## Finding the pressure that gives Al2Ni5Pt (R-3m) a chosen density

At which pressure does the density of Al2Ni5Pt (R-3m) come to 9.68 g/cm³, within 0.01 g/cm³? I used PBEsol calculations in SIESTA 5.4.2 to find out. I can only run the calculation at the following settings: 0, 2, 4 and 6 GPa.

My first run was at 4 GPa, and the result is 9.77 g/cm³. The current value is too high. From physics, pressure raises the density. The next setting is therefore 2 GPa, and there the value is 9.68 g/cm³. The result meets the target of 9.68 g/cm³ within the tolerance, so the search ends after two runs.